To find which of 15 crystals of space group P3m1 reaches a volume per atom of 30.8 Å³, to within 0.7 Å³, the candidates go through SevenNet-0 calculations in SevenNet 0.13.0 one at a time. The mean atomic masses of all candidates are known from the start:

| candidate | mean atomic mass (u) |
|---|---|
| MgMn5Se3S3 | 52.7 |
| In4Ni5Cu3 | 78.6 |
| GaSb2As3 | 89.7 |
| ZrSi3C4 | 27.9 |
| ZnCuTe2 | 96.0 |
| La2LuAlO6 | 57.6 |
| TiSi5C6 | 21.7 |
| Cd2TeS | 96.1 |
| MnZn4S5 | 47.7 |
| Ge2SnC3 | 50.0 |
| Co3NiSiSn | 63.7 |
| ScGaN2 | 35.7 |
| Ti2NbAlC2 | 39.9 |
| ScCuS2 | 43.2 |
| MgCdSeS | 61.9 |

Among crystals of space group P3m1, a higher mean atomic mass has mostly gone with a larger volume per atom in earlier results, and the search uses this to pick candidates.

The first candidate is ScCuS2, with a volume per atom of 18.4 Å³. The value is below the target, so the next choice is In4Ni5Cu3, with a higher mean atomic mass of 78.6 u, and it gives 14.3 Å³. The value for In4Ni5Cu3 moves the wrong way, showing that more than mean atomic mass matters. The search carries on. Since the result is too low, the search turns to Cd2TeS, whose mean atomic mass is higher at 96.1 u. Its result is 31.1 Å³. This crystal meets the target, and the search stops here.